Here we search for one setting. What biaxial strain in its plane brings the mean nearest-neighbour distance of InSe (single layer) to 2.708 Å? We accept any result within 0.002 Å. The runs use UPET with PET-OMat-S. Runs are possible at -2, -1, 0, +1 and +2 %, and at no other setting.

Run one, at 0 %, gives 2.685 Å. We are too low at the moment. Recall that stretching a crystal usually moves its atoms apart. This points us to +2 %, which gives 2.707 Å. This is within the tolerance, and the search ends. In total we made two runs.